Tuning the minimum direct gap of AlH3O3 (P2_1/c) by biaxial strain in the (100) plane

Runs with PBE+D3(BJ) in VASP search for the biaxial strain in the (100) plane that brings the minimum direct gap of AlH3O3 (P2_1/c) to 5.86 eV, within 0.01 eV. At -3, -2, -1 and 0 % a run is possible, and at no other setting.

Starting at 0 % yields 5.61 eV.

Run one took an extreme setting and fell short. Settings on one side are all that is left. Trying −1 % gives 5.70 eV.

From the last two runs, a linear estimate gives roughly −2.8 %. −3 % is the nearest setting on offer, and it yields 5.86 eV.

That is within the tolerance of the target, so the search ends.